This search looks for a crystal with an electron affinity of 4.573 eV, within 0.090 eV, among 10 films that contain oxygen. Each candidate is calculated separately with PBE as implemented in VASP. Geometries were taken from a prior relaxation with r2SCAN. The candidates and their band gap, known from earlier calculations, are as follows.

```
candidate	crystal structure	film	band gap (eV)
SiO2(0001)	P3_221	5.5 Å	3.608
Ba2CaMoO6(110)	Fm-3m	11.8 Å	2.086
ZrHfO4(001)	P-42_1m	6.4 Å	3.990
SnPbO3(110)	Cmcm	12.4 Å	1.773
ZrSO(101)	P4/nmm	9.3 Å	1.403
Mg4ZnO5(100)	C2/m	17.2 Å	0.259
ZrO2(100)	P4_2/nmc	7.2 Å	3.474
NbVO5(010)	Cm	9.2 Å	1.690
Ta2O5(010)	Pmmn	13.0 Å	1.061
Sr2TaGaO6(100)	I4/m	11.1 Å	3.259
```

The selection relies on a trend seen in earlier results for films that contain oxygen: a larger band gap mostly accompanies a smaller electron affinity.

The first calculation, for ZrHfO4(001), gives 2.291 eV.

The result is too low. The next candidate therefore has a smaller band gap: Ta2O5(010), at 1.061 eV, which gives 4.510 eV.

This meets the target within the tolerance, and the crystal sought is thus identified.